Using GFN1-xTB in tblite 0.8.0, we calculated the minimum direct gap of one candidate at a time, looking among 13 crystals that contain zirconium for a value of 0.20 eV within 0.05 eV.

From earlier calculations, the mean nearest-neighbour distance was available for all candidates, as shown here.

```
candidate        mean nearest-neighbour distance (Å)
Zr3HfS8 (P-4m2)                                 2.53
ZrS2 (I4_1/amd)                                 2.51
Zr3HfSe8 (P1)                                   2.67
ZrTi3S8 (C222)                                  2.36
ZrSeS (Cm)                                      2.57
ZrSi4GeN8 (R3m)                                 1.89
ZrSi4C5 (Imm2)                                  1.94
ZrSe2 (Pa-3)                                    2.68
ZrSi5N8 (Pm)                                    1.77
ZrS2 (Pca2_1)                                   2.54
ZrSi3C4 (Amm2)                                  1.96
ZrSi2N4 (I-42d)                                 1.81
ZrSi5C6 (R3)                                    1.95
```

The choice was guided by earlier results for crystals that contain zirconium: among them, a larger mean nearest-neighbour distance mostly came with a smaller minimum direct gap. For the first candidate, ZrS2 (Pca2_1), the calculation gave 0.67 eV. Since the last result was too high, a candidate with a larger mean nearest-neighbour distance was taken. For ZrSe2 (2.68 Å), 0.19 eV was obtained. The result was within the tolerance of the target, which identified this crystal as the one sought.